For Ba3ZrTi2O9 (P4mm), we search for the pressure that brings the density to 6.11 g/cm³, accepting any result within 0.03 g/cm³. All runs use PET-OMat-S in UPET 0.3.1. Runs are available at 0, 5, 10, 15 and 20 GPa and at no other settings.

We begin at 15 GPa and obtain 6.44 g/cm³.
The value obtained so far is too high. Since pressure raises the density, the next run uses 5 GPa, which gives 6.11 g/cm³.
The result is close enough to the target of 6.11 g/cm³, and no further runs are needed.